## Determination of the strain along [0001] under uniaxial stress that yields a prescribed volume per atom in WS2 (R3m)

The aim is a volume per atom of 17.82 Å³ for WS2 (R3m), with a tolerance of 0.01 Å³. The required strain along [0001] under uniaxial stress is located by a series of r2SCAN+rVV10 calculations in VASP 6.6.1. The settings considered here are restricted to -1.5, -1, -0.5 and 0 %.

At 0 %, a value of 18.06 Å³ is obtained. It is known that stretching a crystal usually gives it more volume. With the current value too high, the calculation was therefore repeated at -0.5 %, which yielded 17.99 Å³. A linear estimate from the last two runs places the target near -1.71 %. The closest setting available is -1.5 %, and it yields 17.83 Å³. The result is therefore sufficiently close to the target of 17.82 Å³, and no further runs were needed.